Which of 10 crystals of three elements has a minimum direct gap of 6.21 eV, within 0.20 eV? I calculated the minimum direct gap with PBE0@PBE in GPAW, one candidate at a time. The crystal structures come from an earlier relaxation with PBEsol.

Below, each candidate is listed with its known mean atomic mass.

```
candidate	mean atomic mass (u)
ZnCdTe2 (P3m1)	108.2
Ga3AlN4 (Cm)	36.5
LiAsF6 (R-3)	24.5
Mg2SnF6 (P-62m)	31.3
In2Si2O7 (C2/m)	36.2
Zr3HfO8 (Amm2)	48.3
Zr3GeO8 (C2/m)	39.5
ZnCd3Te4 (P3m1)	114.1
LiAgF4 (P2_1/c)	31.8
La2Sn2O7 (Fd-3m)	57.0
```

For crystals of three elements, earlier results indicate that a higher mean atomic mass mostly goes with a smaller value of minimum direct gap, and I chose the candidates with this in mind. I started with In2Si2O7, which gives 5.47 eV. Since the result is too low, the next candidate has a lower mean atomic mass. I chose LiAsF6 (24.5 u), which gives 8.37 eV. A straight line through the last two results puts the target at a mean atomic mass of about 33.2 u. Of the remaining candidates, LiAgF4 comes closest (31.8 u), and it gives 4.52 eV. The linear estimate from the last two results is a mean atomic mass of about 28.6 u. Among the remaining crystals, Mg2SnF6 with 31.3 u is nearest, and its result is 6.18 eV. This is the crystal sought, with a value that matches 6.21 eV within the tolerance.